Searching crystals that contain sodium for a given minimum direct gap

I look for a minimum direct gap of 2.08 eV, within 0.09 eV, among 11 crystals that contain sodium. The calculations are done with SCAN in GPAW, one crystal at a time. These values rest on structures that had already been relaxed, using PBE rather than the present method. I already know the mean atomic mass of all candidates. Here it is:

\begin{tabular}{lr}
\hline
candidate & mean atomic mass (u) \\
\hline
Rb2Na2Se3S3 (Cm) & 55 \\
Na3BrCl2 (Immm) & 37 \\
Na2Bi2SeS3 (Imm2) & 80 \\
NaNO2 (Imm2) & 17 \\
NaLi2TiCuSe4 (P-42m) & 52 \\
NaNbO2 (P6\_3/mmc) & 37 \\
CsNa2S3 (Amm2) & 46 \\
K4Na4SiGe3As8 (C2) & 55 \\
NaAuBr3 (C2/m) & 92 \\
NaNbSe2 (P6\_3/mmc) & 68 \\
Na2LiS3 (Amm2) & 25 \\
\hline
\end{tabular}

For crystals that contain sodium, I know from earlier results that the minimum direct gap mostly falls as the mean atomic mass rises. Where I need a smaller minimum direct gap, I pick a candidate whose mean atomic mass is higher.

1. My first choice is Na2Bi2SeS3, with a result of 0.86 eV.
2. The result is too low. The next candidate should have a lower mean atomic mass, so I take Rb2Na2Se3S3, with 55 u, and obtain 0.67 eV.
3. The rule of thumb does not hold for Rb2Na2Se3S3, whose result moved away from the target. Evidently the mean atomic mass is not everything. The search goes on. Since the value lies below the target, I choose a crystal with a lower mean atomic mass. This is Na3BrCl2 (37 u), which gives 5.13 eV.
4. Since the value lies above the target, I choose a crystal with a higher mean atomic mass. This is NaLi2TiCuSe4 (52 u), which gives 2.09 eV.

That is within the tolerance, so this is the crystal I was looking for.